For Ta2MoO8 (Cmm2), where does the effective hole mass hit 2.33 mₑ, to within 0.01 mₑ, as we vary the biaxial strain in the (100) plane? We find out with PBEsol in CP2K. The starting point is a set of structures relaxed with r2SCAN, a different method from the one behind these results. Now, runs can be done at 0, +0.8, +1.6 and +2.4 %, but not at any other setting.

First we try +1.6 %. That gives 2.40 mₑ. That is too high, and from a single run we can't tell which way to move, so the second run goes at +0.8 %. It gives 2.33 mₑ. That result is within the tolerance, and the search ends.